Band gap screening of crystals of space group C2/m

We search 9 crystals of space group C2/m for a band gap of 2.8 eV within 0.1 eV, running optB88-vdW in VASP on one candidate after another. Before these runs, PBE+D3(BJ) relaxes each crystal structure.

Each candidate's mean atomic mass is already known and appears below.

| candidate | mean atomic mass (u) |
|---|---|
| AlCl3 | 33.3 |
| CuBiCl4 | 69.1 |
| As2S3 | 49.2 |
| Bi4AsTe4Cl | 145.7 |
| InBiSe3 | 112.1 |
| VPtTe4 | 126.1 |
| Mo2SeS3 | 61.2 |
| HfVS4 | 59.6 |
| PtSnSe2S2 | 89.3 |

For crystals of space group C2/m, earlier results link a higher mean atomic mass to a smaller band gap in most cases, and the search follows this trend.

First, VPtTe4 yields 0.0 eV. The result falls short of the target. We move to a lower mean atomic mass and take Mo2SeS3 (61.2 u), which yields 0.7 eV. Below target. Next comes As2S3, with a lower mean atomic mass (49.2 u), and the result is 0.9 eV. To raise the value, we pick a crystal with a lower mean atomic mass, AlCl3 at 33.3 u. It gives 5.1 eV. The search ends without a match. The results so far and the search rule put the wanted crystal at a mean atomic mass between 33.3 u and 49.2 u, but no untried candidate falls in that range. The closest result belongs to As2S3, at 0.9 eV.